We want to know at what thickness of a film with (110) faces the band gap of SnSeS (Imma) comes to 0.91 eV, give or take 0.02 eV. To find out, we run PBE+D3(BJ) in VASP. Structure relaxation was done beforehand, using PBE. The settings we are able to run are 5.4, 8.1, 10.8 and 13.5 Å, and no others.

Our starting point is 8.1 Å, with a result of 0.67 eV.
Since the value is too low and one run gives no direction, we try 5.4 Å next, which gives 0.90 eV.
This value is close enough to the target, and we stop after two runs.